### How the strain along [100] under uniaxial stress controls the mean nearest-neighbour distance of V5SiB2 (I4/mcm)

The task is to find the strain along [100] under uniaxial stress that brings the mean nearest-neighbour distance of V5SiB2 (I4/mcm) to 2.1592 Å, within 0.0007 Å. Each run is a calculation with PBEsol in GPAW. Only the settings -1.2, 0, +1.2 and +2.4 % can be computed. Values between them are not available.

A first calculation at +2.4 % yields 2.1727 Å.
So far the result is too high. It is known that stretching a crystal usually moves its atoms apart. The search therefore moves to 0 %. The value there is 2.1720 Å.
The value approached the target without reaching it. We therefore go on to -1.2 %, which yields 2.1591 Å.
The result is close enough to 2.1592 Å. The search is complete after three runs.

For reference, the runs are listed below in the order in which they were made.

```
strain (%)  mean nearest-neighbour distance (Å)
2.4                                      2.1727
0                                        2.1720
-1.2                                     2.1591
```